# The pressure needed for a target lattice parameter c in NaScHf2O6 (I-42m)

This search looks for the pressure at which the lattice parameter c of NaScHf2O6 (I-42m) hits 8.182 Å to within 0.006 Å, using PBE as implemented in GPAW. The setup allows runs at 0, 4, 8 and 16 GPa and at nothing in between.

A first calculation at 0 GPa yields 8.246 Å. Our last value was too high, and since pressure usually shortens the lattice parameters, we know where to look next. The run at 4 GPa gives 8.214 Å. Fitting a straight line to the last two runs gives an estimate of about 8.0 GPa. We take 8 GPa, as close as we can get, and obtain 8.183 Å. This is close enough to the target of 8.182 Å, and the search stops after three runs.